The question here is which of 10 crystals of space group P-62c has a Young's modulus of 360 GPa, to within 10 GPa. I calculated the Young's modulus of the candidates one after another with PET-OMat-S, using UPET 0.3.1.

The volume per atom of every candidate is known from earlier calculations and is given in the following table.

| candidate | volume per atom (Å³) |
|---|---|
| Zr6SiSnB | 19.81 |
| Ca3Ag3AsP2 | 20.75 |
| TaV2C3 | 10.05 |
| Ca3Ag3As2P | 21.31 |
| HfTi2Te3 | 22.27 |
| Mo3As2P | 15.69 |
| TaNbWC3 | 11.89 |
| Ta2NbC3 | 12.32 |
| Mo3AsP2 | 15.11 |
| TiTaNbN3 | 11.20 |

Among crystals of space group P-62c, a larger volume per atom has in earlier calculations mostly gone together with a lower Young's modulus, and I relied on this to choose the next candidate.

1. I started the search with Mo3As2P, whose Young's modulus came out as 297 GPa.
2. The value falls short of the target. I therefore chose a candidate with a smaller volume per atom, namely TaNbWC3 (11.89 Å³), and obtained 358 GPa.

The crystal thus meets the criterion, and the search was complete after two runs.